We searched for the pressure that brings the change in volume per atom of Hf (hcp) to -2.61 % within 0.20 %, using PBE in CP2K. The calculations are limited to 1.5, 3, 4.5 and 6 GPa.

Starting at 6 GPa, we obtain -4.99 %.

With the first run at an extreme setting and its value too low, the search can only continue to one side. 3 GPa gives -2.63 %.

That matches -2.61 % within tolerance, so the search stops here, after two runs.